Among 14 films with (100) faces, the search looks for one with an ionisation energy of 6.56 eV (within 0.20 eV). Each candidate is calculated separately with HSE06@PBE in GPAW 26.7.0. The geometries were not relaxed with the method used for the values here, but with LDA.

Earlier calculations give the band gap for every candidate, as shown in the following table.

```
candidate        crystal structure                     film  band gap (eV)
PbClF(100)                  P4/nmm                    6.0 Å           4.21
SiPbO4(100)                 Pmn2_1                    6.0 Å           1.75
GaTlSe2(100)                I4/mcm                   15.6 Å           0.96
Ga2O3(100)                       –  12 Å, Ga at the surface           4.19
Li3AlGa2O6(100)               C2/m                   12.9 Å           3.90
HfSnO4(100)                   Cmmm                   13.4 Å           3.25
RbGaClF3(100)                    –   7 Å, Cl at the surface           6.83
B3SbAs2(100)                  Imm2                    6.9 Å           1.17
TaAlO4(100)                  I-4m2                    5.7 Å           3.80
MgZnF4(100)                   Cmmm                    6.5 Å           7.08
Li2LuCl5(100)                 I4/m                    4.0 Å           3.60
GeO2(100)                   rutile                    4.4 Å           4.40
GaIn2P3(100)                  Imm2                    8.0 Å           1.95
AlGaO3(100)                   C2/m                    5.8 Å           5.07
```

For films with (100) faces, the band gap and the ionisation energy have mostly risen together in earlier results. Those with a larger band gap tend to have a higher ionisation energy, and this guides the choice. For the first candidate, RbGaClF3(100), the calculation gives 9.22 eV. Too high, so the next choice is Li3AlGa2O6(100), whose band gap is smaller (3.90 eV). The result is 6.49 eV. With this result the search is complete. It took two runs in total.